Using Quantum ESPRESSO with BLYP, we calculate the effective hole mass of one candidate at a time until one of the 13 crystals of four elements comes within 0.060 mₑ of 0.974 mₑ. Keep in mind that the structures were not relaxed with the same method: the relaxation was done with PBEsol.

For each candidate, the band gap is known from previous calculations. We list these values first.

| candidate | structure | band gap (eV) |
|---|---|---|
| Al6SbAs4P | Cm | 1.60 |
| LiZnPSe4 | I-4 | 1.65 |
| LiZnPTe4 | I-4 | 0.43 |
| TiSiSn2O8 | P-1 | 1.93 |
| Sc3Al2InN6 | P3m1 | 2.18 |
| HfTiSn2O8 | P-1 | 2.14 |
| Al2Ga3InN6 | P3m1 | 1.15 |
| Y3Al2InN6 | P3m1 | 1.51 |
| Al2GaInN4 | P3m1 | 1.38 |
| ScAl2In3N6 | Cm | 1.32 |
| MgZnCd2Te4 | Pmm2 | 1.19 |
| LiZnPS4 | I-4 | 2.68 |
| ScAl2BiO6 | I-42m | 2.82 |

Among crystals of four elements, a larger band gap has mostly gone with a larger effective hole mass in earlier results. This tells us where to look first. For MgZnCd2Te4, our first candidate, the calculation gives 0.224 mₑ. Since we are below the target, we move to a larger band gap. The candidate is Sc3Al2InN6 (2.18 eV), and it gives 0.921 mₑ. This result agrees with 0.974 mₑ within the tolerance, and the search ends with this crystal after two runs.